For Co3NiRuSi10 (Cm), the lattice parameter c depends on pressure. The aim is a value of 9.384 Å, within 0.009 Å. The calculations are done with MACE-MPA-0 in MACE. The settings at which a calculation may be performed are restricted to 0, 4, 8 and 12 GPa.

A first calculation at 0 GPa gives 9.456 Å.

So far the result was too high. It is known that pressure usually shortens the lattice parameters. That pointed to 4 GPa as the next setting. The run gave 9.387 Å. The target is met within the tolerance. That ends the search after two runs.